The aim of this search is to find the shear strain between [0001] and [11-20] at which the mean nearest-neighbour distance of Hf (hcp) reaches 3.1495 Å, within 0.0030 Å. The question is answered with revPBE calculations in SIESTA 5.4.2. Only the settings 0, +1.5, +3 and +4.5 % are available for the runs.

The initial run is made at +4.5 % and gives 3.0938 Å. The search began at one of the two extreme settings, and the value obtained there was too low. This leaves only the settings on a single side as options, and +1.5 % was run next. It gave 3.1311 Å. The last two runs define a straight line that crosses the target at about 0.0 %. Of the available settings, 0 % is closest, and it yields 3.1504 Å. This is close enough to the target to end the search, which took three runs in total.